We want the biaxial strain in its plane at which GeSe (single layer) has an ionisation energy of 4.609 eV, to within 0.030 eV. To find it we run PBEsol in GPAW at several settings. The setup allows runs at -1, 0, +1 and +2 % and at nothing in between.

Our first setting is +1 %. It gives 4.439 eV.

We are below the target and do not yet know which way to move. So the next run is at +2 %, which gives 4.597 eV. This is close enough to the target of 4.609 eV, and the search stops after two runs.